Goal for GaInCuAgSe4 (I-4): find the biaxial strain in the (100) plane at which its volume per atom reaches 24.19 Å³, within 0.02 Å³. We calculate this with SOGGA in VASP. The available settings are limited to 0, +1, +2 and +3 %, and the answer must be sought among these.

The first run, at 0 %, gives 23.92 Å³.

The value so far is too low. Since stretching a crystal usually gives it more volume, the next run uses +1 %, which gives 24.06 Å³.

From a straight line through the two latest results, the target should be near +1.9 %. At +2 %, the closest option, the result is 24.19 Å³.

That matches 24.19 Å³ within the tolerance. Search finished.

To keep track, the runs just described are listed here in the order they were made.

```
strain (%)  volume per atom (Å³)
0                          23.92
1                          24.06
2                          24.19
```